Matching a required change in volume per atom among zirconium-doped crystals

Which of 13 zirconium-doped crystals has a change in volume per atom of 1.410 %, within 0.200 %? The change in volume per atom is calculated with PET-OMat-S in UPET 0.3.1, one candidate at a time.

The table gives the distance to the site's neighbours of the candidates, known from earlier calculations.

```
candidate  crystal structure                                                             defect  mean distance to neighbours (Å)
TiNbO4                  Pmma                                         Zr-doped, cell of 24 atoms                            2.037
TiNbCo4                F-43m                                         Zr-doped, cell of 24 atoms                            2.845
TaNbC2                 P-6m2                                         Zr-doped, cell of 32 atoms                            2.224
Hf3N2                   R-3m                                         Zr-doped, cell of 35 atoms                            2.314
TaAlO4                  P2/c                                         Zr-doped, cell of 24 atoms                            2.119
ThAu                    Cmcm                                         Zr-doped, cell of 24 atoms                            3.053
CaPt5                 P6/mmm                                         Zr-doped, cell of 36 atoms                            3.366
HfO2                  Pca2_1                                         Zr-doped, cell of 24 atoms                            2.173
La2O3                  P-3m1                                         Zr-doped, cell of 30 atoms                            2.258
IrO2                P4_2/mnm                                         Zr-doped, cell of 24 atoms                            2.075
HfOs                    R-3m  Zr-doped, +2% biaxial strain in the (111) plane, cell of 32 atoms                            2.853
LaY3Se4                Pm-3m                                         Zr-doped, cell of 32 atoms                            2.799
BiVO4                 I4_1/a                                         Zr-doped, cell of 24 atoms                            2.269
```

The search is guided by a trend seen in earlier results for zirconium-doped crystals: where the distance to the site's neighbours is larger, the change in volume per atom is mostly smaller.

First comes Zr-doped La2O3. Its change in volume per atom is −2.831 %. To raise the result, a crystal with a smaller distance to the site's neighbours is taken: Zr-doped IrO2 (2.075 Å). Its result is 2.579 %. The last two results, joined by a straight line, call for a distance to the site's neighbours near 2.115 Å. Among those left, Zr-doped TaAlO4 (2.119 Å) is closest. It gives 1.481 %. This crystal meets the target of 1.410 % within the tolerance and is the one that was looked for.